## Selection of crystals of space group C2/c by maximum zone-centre phonon frequency without LO shift

This memo describes a search among 12 crystals of space group C2/c for one with a maximum zone-centre phonon frequency without LO shift of 721.1 cm⁻¹, within 20.0 cm⁻¹. Candidates are calculated one by one with PBE in the unnamed plane-wave code.

The following table summarises the mean nearest-neighbour distance of the candidates, taken from earlier calculations.

```json
[
  {"candidate": "Cr2Br5", "mean nearest-neighbour distance (Å)": 2.5261},
  {"candidate": "ScAlO3", "mean nearest-neighbour distance (Å)": 1.9253},
  {"candidate": "Ba2MnO3", "mean nearest-neighbour distance (Å)": 2.2440},
  {"candidate": "AgBiO2", "mean nearest-neighbour distance (Å)": 2.2397},
  {"candidate": "ScAlGaN3", "mean nearest-neighbour distance (Å)": 2.0833},
  {"candidate": "NaBiO2", "mean nearest-neighbour distance (Å)": 2.2134},
  {"candidate": "InAuS3", "mean nearest-neighbour distance (Å)": 2.4242},
  {"candidate": "AgAsO3", "mean nearest-neighbour distance (Å)": 1.8091},
  {"candidate": "CsBiO2", "mean nearest-neighbour distance (Å)": 2.3290},
  {"candidate": "RbBiO2", "mean nearest-neighbour distance (Å)": 2.2970},
  {"candidate": "Cr2Cl5", "mean nearest-neighbour distance (Å)": 2.3645},
  {"candidate": "YScGaN3", "mean nearest-neighbour distance (Å)": 2.1938}
]
```

Among crystals of space group C2/c, a larger mean nearest-neighbour distance has in earlier results mostly gone with a lower maximum zone-centre phonon frequency without LO shift. The choice of candidates is guided accordingly.

Starting with Cr2Cl5, the calculation yields a maximum zone-centre phonon frequency without LO shift of 305.4 cm⁻¹.

The result lies below the target, so ScAlO3 is taken next because of its smaller mean nearest-neighbour distance of 1.9253 Å. It gives 727.4 cm⁻¹.

This crystal meets the target of 721.1 cm⁻¹ within the tolerance and is the one sought.